## Target band gap within single layers that contain nitrogen

Among 14 single layers that contain nitrogen, one with a band gap of 0.76 eV within 0.10 eV is sought. PBEsol calculations in VASP, one candidate at a time. From previous calculations, the candidates have the following mean nearest-neighbour distances:

```
candidate  mean nearest-neighbour distance (Å)
Ge2TeN2                                  2.111
Al3BN4                                   1.619
VSbN2Cl2                                 2.229
B2AsN                                    1.596
NbInBr2N2                                2.262
ZrTiTe2N                                 2.470
B6PN5                                    1.479
ZrIN                                     2.446
BiSbN2F2                                 2.076
Ga3P2N                                   1.974
YNbBr2N2                                 2.303
Sc4NCl4O                                 2.351
LuNbBr2N2                                2.281
B2SbN                                    1.651
```

The search is guided by earlier results for single layers that contain nitrogen: where the mean nearest-neighbour distance is larger, the band gap is mostly smaller.

1. Candidate 1 is B6PN5, with a band gap of 3.21 eV.
2. Above the target, so a larger mean nearest-neighbour distance is tried next. LuNbBr2N2, at 2.281 Å, gives 0.82 eV.

Close enough to 0.76 eV, so this is the crystal sought.